For Cs2PtI6 (Fm-3m), the goal is a volume per atom of 41.981 Å³, with a tolerance of 0.100 Å³. The setting to vary is the biaxial strain in the (001) plane, and each run is an r2SCAN calculation in GPAW 26.7.0. The available runs cover -2.4, -1.2, 0, +1.2 and +2.4 % and nothing in between.

The first run, at 0 %, gives 43.123 Å³. The value so far is too high. Since stretching a crystal usually gives it more volume, the next setting to try is -2.4 %, which gives 41.988 Å³. This result falls inside the tolerance, and the search stops here.